## Finding the biaxial strain in the (001) plane that gives Na2ZnSiO4 (Pc) a chosen density

For Na2ZnSiO4 (Pc) I look for the biaxial strain in the (001) plane at which the density comes to 3.29 g/cm³, within 0.01 g/cm³, using MACE-MPA-0 calculations in MACE. I can only run the calculation at -2.4, -1.2, 0, +1.2 and +2.4 %, so I will restrict the search to these settings.

The first run, at 0 %, gives 3.22 g/cm³.

So far the result is too low, and I know that stretching a crystal usually lowers its density. That points me to -1.2 %. It gives 3.25 g/cm³.

From a straight line through the two latest points I estimate about -2.8 %. So I run at -2.4 %, the nearest setting available, and find 3.29 g/cm³.

The result lies within the tolerance of the target, so I am done after three runs.